Which of these 15 crystals that contain zirconium has an effective hole mass of 0.355 mₑ, within 0.080 mₑ? I answered this with LDA calculations in SIESTA, one candidate after another. I used structures relaxed with r2SCAN as input for these calculations. I list the minimum direct gap of each candidate here, as known from earlier calculations.

```
candidate,structure,minimum direct gap (eV)
CaZrO3,P4mm,3.659
Zr2SnPbO6,Pmm2,1.679
ZrIn2PbO6,R32,2.078
Sc2ZrPbO6,R32,2.299
Zr3TiO8,Pmm2,2.780
ZrHfN2O,Cm,1.959
BaZrAl2O6,R32,3.043
Zr3Ge3N8,P-6,1.384
ZrS2,Pca2_1,1.035
ZrTiPb2O6,P4mm,2.058
ZrSiC2,P6_3mc,0.666
ZrHfSi2O8,P2,3.215
ZrSnO4,Pnc2,2.906
ZrSnO3,P4mm,2.081
Zr4NiPt3Ge4,R3m,1.282
```

In earlier results for crystals that contain zirconium, the minimum direct gap and the effective hole mass mostly rise together, with a larger minimum direct gap usually meaning a larger effective hole mass. This guides my choice.

For ZrSnO4, the first candidate, I get 2.287 mₑ.

To bring the value down I go to a smaller minimum direct gap: ZrSiC2 at 0.666 eV gives 0.212 mₑ.

Drawing a straight line through the two most recent results, the target corresponds to a minimum direct gap of roughly 0.820 eV. Of the candidates left, ZrS2 (1.035 eV) is nearest, and its result is 0.406 mₑ.

This crystal meets the target within the tolerance, and I stopped after three runs.